This section identifies which of 11 crystals that contain sulfur has a maximum zone-centre phonon frequency without LO shift of 354 cm⁻¹, within 8 cm⁻¹. The maximum zone-centre phonon frequency without LO shift is calculated for one candidate at a time with PET-MAD-S 1.6 in UPET. The following table gives the known mean atomic mass of every candidate.

```
candidate      structure  mean atomic mass (u)
NbGaS4              R-3m                    48
Rb2S        antifluorite                    68
Zn3CdTe3S           Pmm2                    90
MgCd3Se2S2          P3m1                    73
Cu6SeS5             P3m1                    52
Hg2SnS3             Immm                   103
Mg3CdTe3S           Pmm2                    75
ZnGeSeS             Pmm2                    62
Sn4TeSe2S5            Cm                    77
BaHfSb2S2           P4mm                   104
TeSO6                R-3                    32
```

In earlier work on crystals that contain sulfur, crystals with a higher mean atomic mass were mostly found to have a lower maximum zone-centre phonon frequency without LO shift. The search uses this tendency to select candidates. Calculated first, Sn4TeSe2S5 has a maximum zone-centre phonon frequency without LO shift of 308 cm⁻¹. Since the result is too low, MgCd3Se2S2 is chosen next for its lower mean atomic mass (73 u). Its calculation yields 359 cm⁻¹. This crystal is therefore the one sought, and the search ends.